Tuning the in-plane stress of HfSiC2 (R3m) by biaxial strain in the (0001) plane

We search for the biaxial strain in the (0001) plane that brings the in-plane stress of HfSiC2 (R3m) to -6.5 GPa ± 0.6 GPa, using MACE-MPA-0 in MACE 0.3.16. Only -2.4, -1.2, +1.2 and +2.4 % can be used as settings for the runs.

We start at +2.4 % and obtain 4.8 GPa. Because more stretching needs more tensile stress, a value that is too high points to +1.2 % as the next setting. That run gives 2.6 GPa. A linear estimate from the last two points gives about -3.8 %. The closest setting available, -2.4 %, gives -6.6 GPa. The run at -2.4 % gives -6.6 GPa, which is close enough to -6.5 GPa. In total, three runs were needed.